The shear modulus of crystals of space group P3m1 and the choice of a crystal

The search covers 15 crystals of space group P3m1, with a shear modulus of 48.7 GPa, within 2.0 GPa, as the aim. One candidate at a time is calculated with SevenNet-0 in SevenNet.

Earlier calculations give the mean nearest-neighbour distance of each candidate, as listed in the table below.

| candidate | mean nearest-neighbour distance (Å) |
|---|---|
| Al6Sb5As | 2.6347 |
| ScAgS2 | 2.5327 |
| ZrSi2C3 | 1.9486 |
| Cd8Te4Se3S | 2.7004 |
| AlGa2AsP2 | 2.3882 |
| CdSn2Te2Se | 3.0425 |
| MgCdCu2O4 | 2.0239 |
| Zn3Te2Se | 2.5893 |
| Al3Sb2As | 2.5748 |
| TiNbCN | 2.1984 |
| Al3InC2O2 | 1.9521 |
| Al2Ga3InSb6 | 2.7065 |
| Zn2TeS | 2.4584 |
| TiTaNb2Co8 | 2.4926 |
| AlWN2 | 1.9353 |

Since earlier results for crystals of space group P3m1 mostly pair a larger mean nearest-neighbour distance with a lower shear modulus, the search is steered accordingly.

The calculation for MgCdCu2O4, taken first, yields 12.2 GPa.

The result is too low, which points to a smaller mean nearest-neighbour distance. The next candidate is therefore ZrSi2C3, with a mean nearest-neighbour distance of 1.9486 Å, and it gives 56.4 GPa.

A linear estimate from the last two results places the target near a mean nearest-neighbour distance of 1.9617 Å. The closest remaining candidate is Al3InC2O2 (1.9521 Å), which gives 49.7 GPa.

This crystal is therefore the one sought, found after three runs.